For SbSeI (Pnma), we are looking for the biaxial strain in the (100) plane that gives an in-plane stress of 1.0 GPa within 0.1 GPa. Each run is a PBE+D3(BJ) calculation in VASP. Only -2.4, -1.2, +1.2 and +2.4 % are open to us as settings for the runs.

Starting from +1.2 %, we get 0.5 GPa. So far the result is too low. Since more stretching needs more tensile stress, we moved to +2.4 % next, and that gave 1.0 GPa. That is within the tolerance, so the search ends here after two runs.